**Finding the biaxial strain in the (100) plane that gives Al3Ga2Sb5 (Imm2) a chosen mean nearest-neighbour distance**

The mean nearest-neighbour distance of Al3Ga2Sb5 (Imm2) depends on the biaxial strain in the (100) plane. We look for the biaxial strain in the (100) plane that gives 2.5990 Å, within 0.0020 Å. For this we run PET-OMAD-S+D3(BJ) calculations in UPET. The runs are limited to -2.25, -1.5, -0.75 and 0 %.

The first run is at 0 %. It gives 2.6220 Å. So far the result is too high. Since stretching a crystal usually moves its atoms apart, we move to -0.75 %. The result is 2.6108 Å.

Draw a straight line through the last two results. It meets the target near -1.54 %. The closest setting we can use is -1.5 %, which gives 2.5997 Å. This result matches 2.5990 Å within the tolerance. So the search is complete.